### Selection from crystals that contain cobalt by longitudinal speed of sound

A crystal with a longitudinal speed of sound of 6.32 km/s, within 0.05 km/s, was sought among 11 crystals that contain cobalt. The longitudinal speed of sound was calculated for one candidate after another with PET-OMat-S in UPET.

For each candidate, the mean atomic mass, which was known beforehand, is given in the following table.

```
candidate         structure  mean atomic mass (u)
Co4NiSi10              C2/m                  38.4
AlCoNi2                 R3m                  50.8
CoPdSiGe               P4mm                  66.5
Al4Co2CuRu           I4/mmm                  48.8
V3Co3Si2GeSn             Pm                  57.7
LiFe3Co3SiGe3           R3m                  54.3
Al3CoNiCu              P4mm                  43.7
Hf3Co3Si2Ge             P-6                  93.5
CoPtSi2              Pmn2_1                  77.5
TiCoAs         half-Heusler                  60.6
CoNi3                  R-3m                  58.8
```

Earlier results for crystals that contain cobalt show that those with a higher mean atomic mass mostly have a lower longitudinal speed of sound, and this was used to guide the choice of candidates. The first candidate taken was CoNi3, and its longitudinal speed of sound came out as 6.01 km/s. Too low, so the search moved to a lower mean atomic mass, choosing AlCoNi2 at 50.8 u. It gave 6.01 km/s. Too low a result was obtained, and the next candidate, Al3CoNiCu, was picked for its lower mean atomic mass of 43.7 u. Its result is 6.35 km/s. This lies within the tolerance, and the search was stopped after three runs, with this crystal as the result.